### Screening crystals that contain sulfur for a target elastic constant C13

Calculations with PBEsol in VASP 6.6.1 were run on one candidate at a time to find which of 9 crystals that contain sulfur had an elastic constant C13 of 43.86 GPa, within 1.00 GPa. Earlier calculations had already given volume per atom for every candidate. These values are listed below.

| candidate | volume per atom (Å³) |
|---|---|
| Hg2TeS (R3m) | 29.9 |
| AlGaAg2S4 (I-42m) | 20.8 |
| ZnCd3SeS3 (R3m) | 24.1 |
| Mg2TeS (R3m) | 27.5 |
| KMnAuS2 (I-4m2) | 21.6 |
| Zn3CdSeS3 (R3m) | 21.3 |
| CdZnS2 (R3m) | 21.9 |
| Zn3HgS4 (P3m1) | 20.7 |
| HfSnS4 (I-4) | 27.7 |

Earlier results for crystals that contain sulfur showed that those with a larger volume per atom mostly had a lower elastic constant C13. This guided the choice of candidates. The search began with Zn3HgS4, whose elastic constant C13 came out as 47.66 GPa. The result was above the target, so the next candidate had a larger volume per atom. This was KMnAuS2 (21.6 Å³), which gave 20.51 GPa. A straight line through the last two results gave about 20.8 Å³ for the volume per atom at the target. The candidate left closest to this was AlGaAg2S4, at 20.8 Å³, and it gave 64.88 GPa. A straight line through the last two results put the target at a volume per atom of about 21.2 Å³. Of the remaining candidates, Zn3CdSeS3 came nearest, with 21.3 Å³, and it gave 44.28 GPa. This crystal was within the tolerance of the target, and the search ended after four runs.